# Determination of the share of N replaced by C required for a target lattice parameter c in Zr3Hf2N5 (C2/m)

For Zr3Hf2N5 (C2/m), the share of N replaced by C required to bring the lattice parameter c to 7.9414 Å, within 0.0010 Å, was established by a series of PBE calculations with VASP. No runs are possible at settings other than 0, 6.67, 10 and 20 %.

The first calculation, performed at 10 %, yielded 7.9440 Å. The first result is above the target, so a second point at 0 % was calculated to find the direction of change. A value of 7.9245 Å was obtained. As the results at 0 % and 10 % enclose the target, the next calculation was carried out at 6.67 %, which gave 7.9409 Å. With this value, the target is reproduced within the tolerance, and the search was terminated.